We seek the biaxial strain in the (0001) plane at which GaS (P6_3/mmc) has a band gap of 2.047 eV, to within 0.030 eV, and we use r2SCAN+D3(BJ) in the unnamed code to find it. Our calculations admit no settings other than -1.5, 0, +1.5 and +3 %.

The first run, at 0 %, gives 1.902 eV. The value falls short of the target, and one point alone gives no direction. We therefore run at -1.5 % and find 2.034 eV. This lies within the tolerance, and the search ends after two runs.